### Finding the biaxial strain in the (001) plane that gives Li2TiO3 (C2/c) the wanted density

For Li2TiO3 (C2/c), we search for the biaxial strain in the (001) plane that gives a density of 3.53 g/cm³, within 0.01 g/cm³. Each run uses PBE in VASP. The workflow accepts only -2.4, -1.6, -0.8 and 0 % as settings, so the answer has to come from this list.

At 0 %, the first calculation yields 3.44 g/cm³. The current value is too low. Physics tells us that stretching a crystal usually lowers its density. On that basis we pick −0.8 % next and get 3.48 g/cm³.

A straight line through the last two runs reaches the target at about −1.80 %. The nearest available setting is −1.6 %, which gives 3.53 g/cm³. That is close enough to the target of 3.53 g/cm³, and the search ends.

All runs from this page appear in the following table in the order in which they were made.

| strain (%) | density (g/cm³) |
|---|---|
| 0 | 3.44 |
| −0.8 | 3.48 |
| −1.6 | 3.53 |